# Finding the pressure at which CdSiAs2 (P3m1) reaches a set lattice parameter a

Sought is the pressure that brings the lattice parameter a of CdSiAs2 (P3m1) to 4.0472 Å, to within 0.0040 Å, as calculated with PET-MAD-S 1.6 in UPET 0.3.1. The setting must be one of 0, 1, 2 and 3 GPa, as no other runs are possible.

At 3 GPa, the first run gives 4.0250 Å. Here the value is too low. It is known that pressure usually shortens the lattice parameters, so 1 GPa is chosen next. The run gives 4.0739 Å. By a linear estimate from the last two runs, the target lies near 2.1 GPa. The closest setting available, 2 GPa, gives 4.0490 Å. Here the result meets the target of 4.0472 Å within the tolerance, and the search is finished.